Screening films with (010) faces for a prescribed net spin moment per atom

Which of the 15 films with (010) faces has a net spin moment per atom of 0.78 μB? A result within 0.10 μB is accepted, and the net spin moment per atom is obtained for each candidate separately from r2SCAN calculations in the unnamed code. All structures used here had been relaxed beforehand, with PBE. Earlier calculations give the density of states near the Fermi level of the candidates, which is tabulated below.

| candidate | crystal structure | film | DOS within 0.2 eV of the Fermi level (states/eV per atom) |
|---|---|---|---|
| TiRuO4(010) | Cmmm | 6.7 Å | 0.06 |
| MnFe6Co(010) | – | 8 Å, Mn at the surface | 0.76 |
| GdScSi2(010) | Amm2 | 8.3 Å | 0.62 |
| Mg3Zn4Cu2O9(010) | – | 15 Å, Cu at the surface | 0.09 |
| Al6CoIr5(010) | Cmmm | 19.1 Å | 0.24 |
| Ti2CuSi(010) | – | 7 Å, Cu at the surface | 0.79 |
| TiNi4Si2Ge(010) | – | 12 Å, Ti at the surface | 0.45 |
| MnFe3(010) | Cmmm | 4.0 Å | 1.33 |
| Fe3CoNiPt(010) | Amm2 | 3.7 Å | 0.96 |
| Fe2CoPt(010) | Immm | 6.4 Å | 0.72 |
| Fe3Co2B5(010) | – | 7 Å, Co at the surface | 0.48 |
| TiAl2CoPt2(010) | Amm2 | 3.9 Å | 0.75 |
| TiVO4(010) | Cmmm | 13.1 Å | 0.29 |
| MnCuAs(010) | Pnma | 5.5 Å | 0.49 |
| MnZnPd4(010) | P2_1/m | 8.3 Å | 0.29 |

Earlier results for films with (010) faces show that those with a higher density of states near the Fermi level mostly have a larger net spin moment per atom. This is used to guide the choice of the next candidate.

TiNi4Si2Ge(010) is calculated first. The result is 0.12 μB. The value lies below the target. A candidate with a higher density of states near the Fermi level is therefore needed, and GdScSi2(010), with 0.62 states/eV per atom, is calculated, giving 2.05 μB. From a linear estimate based on the last two results, the target should be met at a density of states near the Fermi level near 0.51 states/eV per atom. The closest candidate left is MnCuAs(010), with 0.49 states/eV per atom, for which 1.37 μB is obtained. A value above the target calls for a crystal with a lower density of states near the Fermi level. The choice falls on Fe3Co2B5(010) (0.48 states/eV per atom), which yields 0.76 μB. The crystal sought has thus been found, after four runs.